Solution: choosing the pressure that gives Nb2VN3 (Immm) its wanted volume per atom

Question: which pressure gives Nb2VN3 (Immm) a volume per atom of 9.81 Å³, within 0.01 Å³? It is answered by runs with PBEsol in VASP 6.6.1. Only the following settings are available: 0, 1.5, 3 and 4.5 GPa.

A first calculation at 0 GPa yields 9.90 Å³. The value so far is too high. Since pressure lowers the volume per atom, the next setting is 3 GPa, which gives 9.81 Å³. Since this lies within the tolerance of the target value, no further runs are needed.